Which of these 13 cobalt vacancies in crystals that contain silicon has a defect formation energy of 1.94 eV, within 0.06 eV? We calculate the defect formation energy one candidate at a time with MACE-MPA-0 in MACE 0.3.16.

Earlier calculations provide the maximum shift of a host atom for every candidate, listed in the following table.

```
candidate    crystal structure                                                      defect  max. shift of a host atom (Å)
VCoSi             half-Heusler                                Co vacancy, cell of 23 atoms                           0.23
CoNi2Si6                I4/mmm                                Co vacancy, cell of 35 atoms                           0.09
Co2Si                     Pnma                  Co vacancy (site 1 of 2), cell of 23 atoms                           0.15
ZrCo2Si2                I4/mmm                                Co vacancy, cell of 24 atoms                           0.18
LuMnCoSi2                I-4m2                                Co vacancy, cell of 24 atoms                           0.03
Mn2CoSi                  F-43m                                Co vacancy, cell of 31 atoms                           0.33
Co3RuSi4                    R3                                Co vacancy, cell of 31 atoms                           0.12
Ti3Co3SiGe2                P-6                                Co vacancy, cell of 26 atoms                           0.23
CoSi2                 fluorite                                Co vacancy, cell of 23 atoms                           0.03
Co4Si3Ge                    R3  Co vacancy (next to 6 Co, 1 Ge and 6 Si), cell of 31 atoms                           0.17
CrFeCoSi                 F-43m                                Co vacancy, cell of 31 atoms                           0.28
ThCoSi3                   I4mm                                Co vacancy, cell of 24 atoms                           0.13
Co2PdPtSi4                  Pm  Co vacancy (next to 2 Co, 2 Pt and 6 Si), cell of 31 atoms                           0.26
```

In earlier results for cobalt vacancies in crystals that contain silicon, the defect formation energy was mostly lower where the maximum shift of a host atom was larger. This tells us which candidate to try next.

We start with the Co vacancy in LuMnCoSi2: 2.26 eV. Too high. We move to a larger maximum shift of a host atom and take the Co vacancy in CoNi2Si6, with 0.09 Å, which gives 2.87 eV. That run for the Co vacancy in CoNi2Si6 moved away from the target. Maximum shift of a host atom does not settle it by itself, and we carry on. Since that is too high, we choose the Co vacancy in VCoSi, with a larger maximum shift of a host atom of 0.23 Å, and obtain 1.93 eV. That is close enough to 1.94 eV. This crystal is the answer, and the search took three runs.